The goal: among 8 crystals of space group Pmn2_1 that contain silicon, find a volume per atom of 13.72 Å³. Within 0.40 Å³ is fine. The volume per atom comes from MACE-MPA-0, run in MACE, candidate by candidate.

First, the mean atomic mass. We already have it for all of them:

| candidate | mean atomic mass (u) |
|---|---|
| HfSiO4 | 45.10 |
| TiRuSi2 | 51.28 |
| PdPtSiGe | 100.55 |
| SiGe2Pb | 95.14 |
| SiGe3 | 61.49 |
| TiNiSiGe | 51.82 |
| CoPtSiGe | 88.68 |
| PdIrSi2 | 88.70 |

Earlier results for crystals of space group Pmn2_1 that contain silicon show a pattern. Those with a higher mean atomic mass mostly have a larger volume per atom. We use that to pick the next candidate.

The first run is SiGe2Pb, and it gives 26.21 Å³. The value is too high, so we move to a lower mean atomic mass. We take HfSiO4 (45.10 u) and get 10.22 Å³. From the last two points, a straight line gives a mean atomic mass of roughly 56.05 u. TiNiSiGe is closest among the rest, at 51.82 u. We get 13.70 Å³. That is close enough to 13.72 Å³. We are done after three runs.